The task is to find which of 13 crystals of space group Cm has a minimum direct gap of 0.982 eV, within 0.080 eV. The minimum direct gap is calculated for one candidate at a time, with HSE06@PBE in GPAW 26.7.0. The geometries were taken from an earlier relaxation with PBE, a method different from the one used here. The following list gives the known mean atomic mass for all candidates.

<table>
<tr><th>candidate</th><th>mean atomic mass (u)</th></tr>
<tr><td>Si4GeC5</td><td>24.5</td></tr>
<tr><td>Mg2Zn2TeSe3</td><td>68.0</td></tr>
<tr><td>ZnCd3S4</td><td>66.4</td></tr>
<tr><td>ZrHf2SiSe8</td><td>92.3</td></tr>
<tr><td>Al2GaAs2P</td><td>50.8</td></tr>
<tr><td>Pb6TeSe3S2</td><td>139.3</td></tr>
<tr><td>AlB4SbAs4</td><td>49.2</td></tr>
<tr><td>Ga4TeSe2S</td><td>74.6</td></tr>
<tr><td>GaInO3</td><td>46.5</td></tr>
<tr><td>ZnCd3Te4</td><td>114.1</td></tr>
<tr><td>ZnCd3Se4</td><td>89.8</td></tr>
<tr><td>YAlGa4N6</td><td>39.9</td></tr>
<tr><td>Ge5SnTe4Se2</td><td>95.9</td></tr>
</table>

For crystals of space group Cm, earlier results indicate that the mean atomic mass and the minimum direct gap mostly move in opposite directions, with a higher mean atomic mass going with a smaller minimum direct gap. We let this guide the search.

The search starts with AlB4SbAs4, for which the result is 1.529 eV. Since the result is above the target, we turn to a crystal with a higher mean atomic mass, namely Ga4TeSe2S (74.6 u). It gives 1.274 eV. Taking the last two results as points on a straight line places the target at a mean atomic mass near 103.7 u. With 95.9 u, Ge5SnTe4Se2 is the nearest remaining candidate. It gives 0.936 eV. The search is thus finished after three runs, since this crystal is the one we set out to find.